Searching over the pressure for a target band gap in K6CrIrF12 (R-3m)

Our question concerns K6CrIrF12 (R-3m): for which pressure is its band gap equal to 2.31 eV, within a tolerance of 0.02 eV? We answer it by calculation, using CP2K with PBE. Only the settings 0, 2, 4 and 8 GPa are available for the calculations.

We begin at 0 GPa and obtain 2.21 eV. With the first run at an end of the range and its result too low, the remaining candidates lie on one side. 2 GPa is run next and gives 2.32 eV. The value agrees with the target of 2.31 eV within the tolerance, which concludes the search after two runs. Interpolation between the runs places the exact value of 2.31 eV at about 1.82 GPa.